We look for a crystal with a formation energy of -0.901 eV/atom, allowing 0.040 eV/atom. There are 12 candidates, all crystals that contain gallium. The calculations use PET-OMAD-S+D3(BJ) in UPET, one candidate at a time.

The candidates and their known mean atomic mass are listed here.

| candidate | structure | mean atomic mass (u) |
|---|---|---|
| Ga2InN3 | Cmc2_1 | 49.38 |
| Ga5In2P7 | R3m | 56.79 |
| LiGaSeS | P2/c | 46.92 |
| AlGa7As5P3 | Cm | 61.41 |
| Ga4InN5 | I-4m2 | 46.37 |
| GaCuTeS | R3m | 73.23 |
| Al2GaInN4 | I-42m | 36.82 |
| AlGa3As3P | Amm2 | 61.49 |
| GaInAsN | P3m1 | 68.37 |
| Al2GaInSb4 | P1 | 90.69 |
| ScGa2In3N6 | C2/m | 51.08 |
| Al5GaAs2P4 | Cm | 39.86 |

The rule for crystals that contain gallium is simple. A higher mean atomic mass mostly comes with a higher formation energy. So mean atomic mass guides the search.

Ga4InN5 is calculated first. Its formation energy is -0.529 eV/atom. The value is too high. A lower mean atomic mass should help, so we try Al2GaInN4 (36.82 u). It gives -0.927 eV/atom. So this is the crystal we wanted. It meets -0.901 eV/atom.